The maximum zone-centre vibration frequency of ZnBeTe2 (R3m) as a function of share of Te replaced by Se

For ZnBeTe2 (R3m), we search for the share of Te replaced by Se that gives a maximum zone-centre vibration frequency of 475 cm⁻¹ within 1 cm⁻¹. The runs use r2SCAN in the unnamed plane-wave code. Calculations are available only at 0, 33.3, 50, 83.3 and 100 %.

The first run, at 100 %, gives 511 cm⁻¹. The search began at an end of the available settings. That result exceeds the target. The next candidate is 50 %, on the only side left. It yields 475 cm⁻¹. The result lies within the tolerance. The search ends after two runs.